At which share of C replaced by B does the density of states near the Fermi level of ScTaC2 (Pmmn) reach 0.282 states/eV per atom, within 0.006 states/eV per atom? To answer this, we ran revTPSS calculations in VASP. For the structures, we relied on a prior relaxation with r2SCAN. The available runs cover 0, 6.25, 12.5 and 25 %, and nothing in between or beyond.

We start at 6.25 %, which gives 0.200 states/eV per atom. That is too low, and one run doesn't show which way to go, so a second run follows at 0 %. It gives 0.162 states/eV per atom.

The last two points, joined by a straight line, hit the target at about 19.7 %. At 25 %, the nearest setting on offer, the result is 0.279 states/eV per atom. That is within the tolerance, so the search stops here.